For 11 crystals that contain hafnium, the question is which one has an elastic constant C13 of 124.0 GPa, give or take 5.0 GPa. The elastic constant C13 of each candidate is calculated in turn with PET-OMAD-S in UPET 0.3.1.

For each candidate, the volume per atom is already known from earlier calculations:

| candidate | volume per atom (Å³) |
|---|---|
| HfTi2Ta2Si5 (R3m) | 16.658 |
| Hf2Ti2C3N (R3m) | 10.924 |
| HfMoC2 (P-3m1) | 11.512 |
| Hf5CN4 (R-3m) | 11.546 |
| HfAlTlP2 (P-4m2) | 24.321 |
| HfVMoC2 (R3m) | 11.777 |
| HfTaWC3 (I4mm) | 11.068 |
| HfW5CN5 (P3m1) | 10.509 |
| HfCd (P4/nmm) | 20.665 |
| HfNbC2 (P-6m2) | 12.035 |
| HfTaWC3 (P3m1) | 11.068 |

The choice of candidates follows a pattern seen in earlier results for crystals that contain hafnium: a larger volume per atom mostly comes with a lower elastic constant C13.

1. A first calculation for Hf5CN4 yields an elastic constant C13 of 173.7 GPa.
2. With the result too high, HfTi2Ta2Si5 follows, having a larger volume per atom of 16.658 Å³. It gives 120.5 GPa.

This crystal is the one that was looked for, found after two runs.